r2SCAN calculations in GPAW are run on 12 crystals that contain zirconium, one at a time, until one shows a minimum direct gap of 2.3 eV within 0.2 eV.

The formation energy of every candidate is known from earlier calculations and listed below.

```
candidate             formation energy (eV/atom)
CsRbZrF6 (P-3m1)                           −3.69
ZrGeSn2Se4S4 (C2)                          −0.63
Zr7N4O8 (P-1)                              −3.04
ZrHfPb2O6 (Pmm2)                           −2.73
KLaZr2O6 (I-42m)                           −3.48
ZrAl2PbO6 (I-42m)                          −2.78
ZrTi2GeO8 (I-42m)                          −3.00
ZrSeO (half-Heusler)                       −1.68
ZrHfS4 (I-4m2)                             −1.73
Zr2TiO6 (I4/mmm)                           −3.45
ZrTiS4 (C2/m)                              −1.54
ZrO2 (C2/m)                                −3.68
```

Among crystals that contain zirconium, a higher formation energy has mostly gone with a smaller minimum direct gap in earlier results, and the search uses this.

We begin with Zr2TiO6. Its minimum direct gap comes out as 1.9 eV.

This is too low, so the next candidate has a lower formation energy: CsRbZrF6, at −3.69 eV/atom. It gives 7.6 eV.

By a linear estimate, the target corresponds to a formation energy of about −3.47 eV/atom. The next candidate is KLaZr2O6, nearest at −3.48 eV/atom, which gives 4.2 eV.

No untried candidate has a formation energy between −3.48 eV/atom and −3.45 eV/atom, which is where the results and the search rule place the wanted crystal. The search therefore stops here. Of all results, the one for Zr2TiO6 came closest, with 1.9 eV.